### The band gap of crystals that contain barium and the search for a target value

This section identifies which of 12 crystals that contain barium has a band gap of 4.031 eV, within 0.080 eV. We calculated candidates one by one with LAK in VASP. All structures were first relaxed with HSE06.

The table lists the mean atomic mass of each candidate, which was already known.

| candidate | structure | mean atomic mass (u) |
|---|---|---|
| Ba2LuRuO6 | Fm-3m | 64.7 |
| BaAlGaO4 | P6_3 | 42.6 |
| Ba2AlGa3O8 | P3 | 45.6 |
| BaSiF6 | R-3m | 34.9 |
| Ba3Zr2TiO9 | P-3m1 | 52.4 |
| BaAl2O4 | P6_322 | 36.5 |
| Ba2ZrTiO6 | P4/mmm | 51.0 |
| BaGa2O4 | P6_322 | 48.7 |
| Ba2HfTiO6 | P4/mmm | 59.7 |
| Ba3Zr2HfO9 | P-3m1 | 61.1 |
| Ba2Al3GaO8 | P3 | 39.5 |
| Ba3Zr2PbO9 | P-3m1 | 63.0 |

The choice of candidates followed a trend from earlier results for crystals that contain barium. In these, the band gap mostly falls as the mean atomic mass rises.

1. Ba2LuRuO6 was calculated first. It gives 1.100 eV.
2. The result falls short of the target. BaGa2O4, with its lower mean atomic mass of 48.7 u, gives 3.679 eV.
3. The linear estimate for the mean atomic mass is 46.5 u. Among those left, Ba2AlGa3O8 is closest, at 45.6 u. Its value is 3.861 eV.
4. A straight line through the last two results points to a mean atomic mass near 42.7 u. The nearest candidate left is BaAlGaO4 (42.6 u), and it gives 4.082 eV.

BaAlGaO4 meets the target with 4.082 eV, after four runs.